Which biaxial strain in the (001) plane gives Ga5In2N7 (I-4m2) an in-plane stress of 1.42 GPa, allowing 0.30 GPa? The answer comes from calculations with SevenNet-0+D3(BJ), run in SevenNet 0.13.0. Runs can only be done at -1.6, -0.8, +0.8 and +1.6 %. Nothing in between is available.

At +1.6 %, the first calculation yields 2.81 GPa. We know that more stretching needs more tensile stress. With the value so far too high, the next setting to try is -0.8 %. It gives -1.51 GPa. From a linear estimate through the last two points, the target lies near +0.83 %. The closest available setting, +0.8 %, yields 1.44 GPa. That is close enough to the target of 1.42 GPa, so the search stops here after three runs.

All runs from this section appear below in the order of calculation.

| strain (%) | in-plane stress (GPa) |
|---|---|
| 1.6 | 2.81 |
| -0.8 | -1.51 |
| 0.8 | 1.44 |